Search among 15 crystals that contain gallium for a band gap of 2.88 eV within 0.20 eV, calculating one candidate at a time with r2SCAN+D4 in VASP. Relaxation of the structures was done earlier, with PBEsol. The candidates, with mean atomic mass as already known:

\begin{tabular}{lrr}
\hline
candidate & structure & mean atomic mass (u) \\
\hline
Rb2AlGaO4 & F-43m & 41.45 \\
Al2GaAs3 & Imm2 & 58.08 \\
GaN & wurtzite & 41.87 \\
Al2Ga2AsP3 & Pm & 45.16 \\
GaN & rock salt & 41.87 \\
La4Ga2N5 & C2/m & 69.56 \\
GaAlAs2 & R3m & 61.64 \\
Ga2O3 & C2/m & 37.49 \\
Cs2LiGaI6 & P4/mmm & 110.39 \\
AlGaBi2 & P3m1 & 128.67 \\
Ga2SbAs & P-4m2 & 84.03 \\
AlGa4Sb5 & R3m & 91.47 \\
AlGa2InSe6 & R3 & 75.51 \\
GaInN2 & P3m1 & 53.14 \\
AlGaO3 & Cm & 28.94 \\
\hline
\end{tabular}

Among crystals that contain gallium, a higher mean atomic mass has mostly gone with a smaller band gap in earlier results. The choice follows this.

The first candidate, Al2GaAs3, gives 1.80 eV. The value lies below the target, and a candidate with a lower mean atomic mass is taken: Ga2O3 (37.49 u), which gives 2.94 eV. This crystal lies within tolerance of the target, and the search is complete.